# The biaxial strain in the (0001) plane at which YAlO3 (R-3c) attains a prescribed mean nearest-neighbour distance

We search for the biaxial strain in the (0001) plane that gives YAlO3 (R-3c) a mean nearest-neighbour distance of 1.96 Å within 0.01 Å. The mean nearest-neighbour distance is calculated with PBE in VASP 6.6.1. Only the settings -1.5, 0, +1.5 and +3 % are available for calculation.

Run 1 is at 0 % and gives 1.98 Å. The last result was too high. The relevant physical fact is that stretching a crystal usually moves its atoms apart. Accordingly, -1.5 % was chosen next. This run gave 1.96 Å. This result matches the target of 1.96 Å within the tolerance. The search ends here, after two runs.